### Tuning the density of ZrO2 (P4_2/nmc) through the strain along [001] under uniaxial stress

Using Quantum ESPRESSO and PBEsol, we look for the strain along [001] under uniaxial stress at which the calculated density of ZrO2 (P4_2/nmc) equals 6.03 g/cm³, allowing a deviation of 0.01 g/cm³. You are limited to the settings -2.4, -1.2, 0, +1.2 and +2.4 %, and no runs can be made at values in between.

At 0 %, where we start, the calculation gives 6.15 g/cm³.

Since the value is too high and stretching a crystal usually lowers its density, there is no need to test settings on the other side. The next run, at +2.4 %, produces 6.03 g/cm³.

That is close enough to the target of 6.03 g/cm³, and the search stops after two runs.